## A search over the pressure for a chosen lattice parameter a of Cu3Pt (Cu3Au type)

We determine, through calculations with PBEsol in Quantum ESPRESSO, the pressure at which the lattice parameter a of Cu3Pt (Cu3Au type) equals 3.6518 Å within 0.0020 Å. Runs were possible at 0, 2.5, 5 and 7.5 GPa and at no other settings, which limits the question to these points.

A first calculation at 5 GPa gives 3.6362 Å. The value so far was too low. Because pressure usually shortens the lattice parameters, the next run used 2.5 GPa, which gave 3.6511 Å. The result falls within the tolerance, which ends the search after two runs.